Suppose we want a crystal with a bulk modulus of 54.3 GPa, give or take 7.0 GPa, among 14 crystals that contain gallium. We calculate the bulk modulus of the candidates one by one with PBEsol, using VASP.

For each candidate, the formation energy is known from previous calculations. These values are collected here.

```
candidate      structure  formation energy (eV/atom)
Ga3AlAs4           P-43m                      -0.343
GaIn4P5             Imm2                      -0.232
ScGaN2            P4/mmm                      -1.045
AlGa2In2As5          R3m                      -0.263
Ga4AsP3             Amm2                      -0.375
Al2GaBAs4          P-42m                      -0.176
Ga2InSb3          P6_3mc                      -0.068
Ga2In2SeS3            Pm                      -0.531
Al2GaInO6          P-3m1                      -2.425
YSc2GaN4            R-3m                      -1.492
LiGa2CuTe4           I-4                      -0.401
Al2GaInSb2As2       Pmm2                      -0.183
CaAl2Ga2           P-3m1                      -0.178
AlGaInN3            P2_1                      -0.716
```

A useful guide here comes from earlier results for crystals that contain gallium. In these, a higher formation energy is mostly found together with a lower bulk modulus, and we chose candidates accordingly.

We start with AlGa2In2As5. Its bulk modulus is 62.8 GPa. That is too high. The next candidate should have a higher formation energy, so we choose CaAl2Ga2, with -0.178 eV/atom, and obtain 50.7 GPa. With this result the crystal meets the requirement, and the search stops.